**Finding the biaxial strain in the (001) plane that gives BeO (P4_2/mnm) the mean nearest-neighbour distance I want**

To find the biaxial strain in the (001) plane at which BeO (P4_2/mnm) has a mean nearest-neighbour distance of 1.6140 Å (within 0.0008 Å), I ran a series of PBEsol calculations with VASP 6.6.1. The calculations can only be done at -2, -1, 0, +1 and +2 %, not at values in between.

A first calculation at +1 % comes out at 1.6223 Å. The value so far is too high, and since stretching a crystal usually moves its atoms apart, the next setting to try is −1 %, which gives 1.6140 Å. That falls within the tolerance, so no further runs are needed.